For ZnS (wurtzite), the biaxial strain in the (0001) plane is sought at which the band gap equals 3.716 eV to within 0.005 eV. The calculations use GLLB-SC in GPAW. Structural relaxation had been carried out earlier with r2SCAN, not with the method of these calculations. The runs are restricted to the settings -1, 0, +1 and +2 %. Intermediate values cannot be computed.

A first run is made at 0 %. It gives 3.729 eV. This is too high. One run does not show which direction to take, so a second run is made at +2 %. It gives 3.577 eV. The runs at 0 % and +2 % lie on either side of the target. The next run, at +1 %, gives 3.705 eV. Neither 0 % nor +1 % gives a result within the tolerance, although the target of 3.716 eV lies between them and no setting exists between the two. Of these, +1 % is closer, with 3.705 eV. By a straight line between the two results, the target would be reached at about +0.5 %.